**Matching a wanted density among crystals that contain oxygen**

Using MACE-MPA-0 in MACE 0.3.16, we calculate the density of 11 crystals that contain oxygen one by one until one reaches 5.89 g/cm³ within 0.10 g/cm³. Each candidate's mean atomic mass is known beforehand:

```
candidate      structure  mean atomic mass (u)
Sr2TiIrO6         P4/mbm                  51.1
Li4SO             P4/mmm                  12.6
Y2Hf2O7             C2/m                  58.8
LiScIr4O8          F-43m                  67.8
GaHO2               Pnma                  25.7
La2YScO6           P-3m1                  50.8
LaGdCuO4            I4mm                  60.5
YNbPb2O6           Fm-3m                  69.2
LaMg2TaO6           C2/m                  46.4
SrMgTi2O6          Fm-3m                  30.4
NaLiLa2Ti4O12     I4/mmm                  34.6
```

In earlier results for crystals that contain oxygen, the density is mostly higher where the mean atomic mass is higher. This is used to pick candidates. Run 1, GaHO2: 5.00 g/cm³. Since the value is too low, we pick SrMgTi2O6, whose mean atomic mass is higher at 30.4 u. The result is 4.26 g/cm³. Contrary to the rule of thumb, SrMgTi2O6 moved the result away from the target. Mean atomic mass alone does not decide it, and we go on. Since the value is too low, we pick LaMg2TaO6, whose mean atomic mass is higher at 46.4 u. The result is 5.56 g/cm³. A straight line through the last two results meets the target at a mean atomic mass of about 50.5 u, so we calculate La2YScO6, the nearest remaining at 50.8 u, and get 5.03 g/cm³. With La2YScO6, the value moved away from the target despite the guide, so mean atomic mass does not account for everything. Further candidates follow. Since the value is too low, we pick Y2Hf2O7, whose mean atomic mass is higher at 58.8 u. The result is 5.90 g/cm³. This is the crystal that was looked for, and the search ends.